The task is to find the biaxial strain in the (001) plane for which the in-plane stress of Mn2Al2GaGe (P4mm) equals 1.1 GPa, allowing 0.2 GPa. Runs are done with MACE-MPA-0 in MACE. Possible settings for the runs: -1.6, -0.8, +0.8 and +1.6 % only.

Began at -1.6 % and got -2.8 GPa. -0.8 % next, because the value is too low and more stretching needs more tensile stress. Result: -1.3 GPa. A straight line through the last two runs reaches the target at about +0.48 %. Nearest available setting is +0.8 %, which gives 1.2 GPa. Inside the tolerance, so search finished. Total: three runs.